Finding the biaxial strain in the (0001) plane that sets the minimum direct gap of MoS2 (P6_3/mmc)

This search finds the biaxial strain in the (0001) plane for which the minimum direct gap of MoS2 (P6_3/mmc) equals 1.568 eV within 0.020 eV. Calculations: PBE+D3(BJ), GPAW. We can only run the calculations at -1, 0, +1 and +2 %.

Starting at 0 % yields 1.686 eV. The result is above the target. A single run cannot tell the direction, so the next one is at -1 %. It gives 1.800 eV. A linear estimate from the last two runs points to about +1.0 %. We run the nearest setting, +1 %, and get 1.579 eV. The value is close enough. The search ends after three runs.